In search of the right biaxial strain in its plane: the maximum zone-centre phonon frequency without LO shift of MoSe2 (single layer)

The aim here is to find the biaxial strain in its plane at which MoSe2 (single layer) attains a maximum zone-centre phonon frequency without LO shift of 346.8 cm⁻¹, to within 0.8 cm⁻¹. The answer comes from calculations with PBEsol, run in GPAW 26.7.0. Within this study, a crystal can be computed at -3, -1.5, 0, +1.5 and +3 % only.

A first calculation at -1.5 % yields 359.4 cm⁻¹. Too high, then, though one run cannot tell which way to adjust. A second run at -3 % produces 362.0 cm⁻¹. The last step went the wrong way, so the next run is at 0 %, on the other side. It gives 355.8 cm⁻¹. Drawing a straight line through the last two points places the target near +4.4 %. The run is made at +3 %, the nearest possible setting, and returns 346.5 cm⁻¹. The value is acceptably close to 346.8 cm⁻¹, and no further runs are required.

The following table summarises each of these runs in turn, from the first to the last.

```
strain (%),"max. phonon at Γ, no LO shift (cm⁻¹)"
-1.5,359.4
-3,362.0
0,355.8
3,346.5
```